Search for an ionisation energy target among films with (100) faces

Among 10 films with (100) faces, a crystal is sought whose ionisation energy is 5.9 eV ± 0.1 eV. Candidates are calculated one by one with vdW-DF-C09 in SIESTA. Crystal structures were relaxed beforehand with PBE.

Values of band gap for the candidates, from earlier calculations:

```
candidate,crystal structure,film,band gap (eV)
TiWO5(100),Pmn2_1,5.7 Å,1.8
Sc3Al2N5(100),C2/m,13.9 Å,0.9
Ge3Sn2(100),C2/m,"6.2 Å, H-capped",1.1
ZrHfO4(100),I-4m2,4.0 Å,4.4
BaFe2P2O8(100),P-1,8.1 Å,0.3
Si2GeC(100),Pmn2_1,12.4 Å,0.2
AlGa2As3(100),Imm2,10.2 Å,0.9
Cs2S3(100),Cmc2_1,11.7 Å,1.5
Al3AsP2(100),I-4m2,3.9 Å,2.1
CdSn2O3(100),C2/m,9.1 Å,1.5
```

In earlier results for films with (100) faces, the ionisation energy mostly rises with the band gap: a larger band gap goes with a higher ionisation energy. The candidates are chosen accordingly.

Starting with AlGa2As3(100), the calculated ionisation energy is 5.0 eV. The value is below the target, which calls for a larger band gap. Al3AsP2(100), at 2.1 eV, gives 5.7 eV. Too low. Next: ZrHfO4(100), with a larger band gap (4.4 eV). Result: 7.2 eV. Search for 5.9 eV: closed without a match. The band gap sought lies between 2.1 eV and 4.4 eV, as inferred from the results so far and from the search rule. No remaining candidate lies in that interval. Best result: 5.7 eV, for Al3AsP2(100).